Using PBE in VASP 6.6.1, we look for the biaxial strain in the (001) plane that brings the mean nearest-neighbour distance of AlGa2Sb3 (Imm2) to 2.7165 Å, within 0.0020 Å. Now, runs can be done at 0, +1.2, +2.4 and +3.6 %, but not at any other setting.

First we try 0 %. That gives 2.6907 Å.

What we have so far is too low. Physics helps here: stretching a crystal usually moves its atoms apart. Following that, the next setting is +2.4 %, and it gives 2.7155 Å. This lands close enough to 2.7165 Å, so we are done after two runs.